Choice of the share of S replaced by Se for a wanted formation energy in YTaS6 (Pm)

The share of S replaced by Se is sought at which the formation energy of YTaS6 (Pm) reaches -1.16 eV/atom, within 0.01 eV/atom. This is answered by calculations with r2SCAN+D3(BJ) in GPAW 26.7.0. Available settings: 0, 33.3, 50, 83.3 and 100 %. No other settings can be run.

At 100 %, a first value of -1.01 eV/atom is obtained. Too high a value was returned by the first run. That run had been made at an extreme setting. For this reason the remaining candidates all lie on one side, and 50 % is taken next. The result is -1.12 eV/atom. A straight line through the last two runs reaches the target at about 32 %. The nearest available setting is 33.3 %. It gives -1.17 eV/atom. The tolerance is met, so no further runs are needed.